For NiIr11 (P-6m2), the pressure was sought at which the volume per atom equalled 13.65 Å³ to within 0.01 Å³. The volume per atom was calculated with PET-OMAD-S using UPET 0.3.1. Only the settings 0, 2, 4 and 6 GPa were accessible to the calculations.

Starting at 0 GPa, the calculation gave a value of 13.79 Å³. The current value was too high, and because pressure lowers the volume per atom, the search turned to the side this implied. At 4 GPa the result was 13.65 Å³. As this was within the tolerance, the search stopped at that point.